The task is to find the share of Se replaced by S that gives PbSe (rock salt) a mean nearest-neighbour distance of 3.0048 Å within 0.0050 Å. Each run is a PBE calculation in Quantum ESPRESSO. Calculations can only be done at 0, 25, 50, 75 and 100 %.

The first run is at 75 % and gives 3.0322 Å. The result lies above the target, so a second point is needed to find the direction. At 100 % the value is 3.0043 Å. This is within tolerance: 3.0043 Å at 100 %, against a target of 3.0048 Å, reached in two runs.